We want to find, among 12 crystals of space group Amm2, a crystal with a Young's modulus of 66 GPa, allowing 9 GPa either way. The Young's modulus is calculated one candidate after another with PET-OMat-S in UPET.

From earlier calculations we have the volume per atom for each candidate. These values are shown below.

| candidate | volume per atom (Å³) |
|---|---|
| Al3CoCuRu | 12.82 |
| Ga4In4SbAs7 | 27.46 |
| Fe4NiPdPt2B4 | 10.37 |
| Zr3Ta2CN4 | 11.96 |
| Hf3NbO8 | 11.15 |
| ZrHf2Cr3N6 | 10.61 |
| ZrNbIr2 | 17.52 |
| AlGa2InSb4 | 31.68 |
| Ba2HfTiO6 | 14.27 |
| GaIn3P4 | 25.02 |
| Al3GaSb2As2 | 26.79 |
| YVPb2O6 | 16.21 |

For crystals of space group Amm2, earlier results indicate that volume per atom and Young's modulus mostly run against each other. A larger volume per atom tends to mean a smaller value of Young's modulus, and we let this steer the search.

For ZrNbIr2, our first candidate, the result is 199 GPa.

The value lies above the target, so the next candidate should have a larger volume per atom. We take Ga4In4SbAs7, with 27.46 Å³, and obtain 71 GPa.

This time we obtain 71 GPa for Ga4In4SbAs7, which meets the target after two runs.